Selection of a crystal with a target band gap from crystals that contain selenium

Among 13 crystals that contain selenium, the one with a band gap of 2.7 eV, within 0.1 eV, was sought. The band gap was calculated for one candidate at a time with r2SCAN+D3(BJ) in GPAW 26.7.0.

The mean atomic mass of each candidate is already known and is listed below.

| candidate | mean atomic mass (u) |
|---|---|
| MgSe (NiAs type) | 51.6 |
| TiSn2Se3S3 (R3) | 68.7 |
| Pt5Te3Se6S (P3m1) | 124.3 |
| Ga2SeS (P-6m2) | 62.6 |
| Mo4Se5S3 (Cm) | 72.9 |
| NbMo3Se2S6 (Pm) | 60.9 |
| TaTlSe4 (P-6m2) | 116.9 |
| Hg2TeSe (R3m) | 151.9 |
| HSe (P4_12_12) | 40.0 |
| In2SeS (P3m1) | 85.2 |
| MgSe (rock salt) | 51.6 |
| HgSnTeSe (P-6m2) | 131.5 |
| Se5S (P1) | 71.2 |

The selection was guided by earlier results for crystals that contain selenium, in which a higher mean atomic mass is mostly accompanied by a smaller band gap.

1. A value of 1.0 eV was obtained for the first candidate, In2SeS.
2. As the value fell short of the target, HSe, whose mean atomic mass is lower at 40.0 u, was calculated next and gave 2.7 eV.

This crystal is thus the one that was looked for, and no further candidates were calculated.